## Search over biaxial strain in the (0001) plane for a target basal-plane phonon-limited resistivity at 300 K of Ti2AlC (P6_3/mmc)

The aim is to find the biaxial strain in the (0001) plane at which Ti2AlC (P6_3/mmc) has a basal-plane phonon-limited resistivity at 300 K of 8.9 μΩ cm, within 0.1 μΩ cm. Each run is a PBEsol calculation in the unnamed code. Only the settings -1.5, 0, +1.5 and +3 % are available for runs.

The search begins at 0 %, which gives 8.5 μΩ cm.
Too low. To find the direction, a second run follows at +1.5 %, giving 8.9 μΩ cm.
This matches the target within tolerance. Two runs in total.